**Locating the share of Ge replaced by Sn at which CaGaGeH (P3m1) attains a given longitudinal speed of sound**

The task is to find the share of Ge replaced by Sn that brings the longitudinal speed of sound of CaGaGeH (P3m1) to 4.8 km/s within 0.1 km/s. To this end, calculations were performed with PBEsol in VASP. The runs are restricted to 0, 33.3, 66.7 and 100 %, and no other settings are available.

The initial run was made at 0 % and produced 5.0 km/s. The first run used the setting at one end of the range, and its value came out too high. That leaves only the settings on one side, so 66.7 % is tried next. It gives 4.5 km/s. On a straight-line estimate through the last two results, the target lies at about 27 %. The next run was therefore made at 33.3 %, the nearest possible setting, and gave 4.8 km/s. The search is therefore complete: 33.3 % gives 4.8 km/s, which meets the target.

The runs described above are listed below in the order in which they were carried out.

\begin{tabular}{lr}
\hline
share replaced (\%) & longitudinal speed of sound (km/s) \\
\hline
0 & 5.0 \\
66.7 & 4.5 \\
33.3 & 4.8 \\
\hline
\end{tabular}